The volume per atom of Bi2Sb2Te5Se (Cm) as a function of strain along [010] under uniaxial stress

At which strain along [010] under uniaxial stress does Bi2Sb2Te5Se (Cm) reach a volume per atom of 31.81 Å³, within 0.02 Å³? We answer this with PBE+D3(BJ) calculations in VASP 6.6.1. Runs can only be done at 0, +1.5, +3 and +4.5 %.

We start at 0 % and obtain 31.65 Å³.

The value so far is too low. Since stretching a crystal usually gives it more volume, the next run uses +1.5 %, which gives 31.80 Å³. That is close enough to the target of 31.81 Å³, and the search stops here.